## Finding the biaxial strain in the (001) plane that gives AlFeCo2 (Heusler) the maximum lasting d-shell moment I want

The aim is to locate the biaxial strain in the (001) plane for which the maximum lasting d-shell moment of AlFeCo2 (Heusler) comes to 2.478 μB within 0.005 μB, using PBEsol+DMFT in w2dynamics. The geometries used here come from an earlier relaxation with r2SCAN. The calculations assume a paramagnet at 600 K. We can run the calculation at -3, -2, -1 and 0 % and at no other setting.

At 0 %, the first result is 2.566 μB. The first run used the setting at the very end of the range, and its result was too high, so the search continued with the settings on the only side left, beginning with -2 %. It gave 2.509 μB. A straight line through the last two runs reaches the target at about -3.1 %. The nearest available setting is -3 %, which gives 2.475 μB. That is within the tolerance of the target, so the search stops here.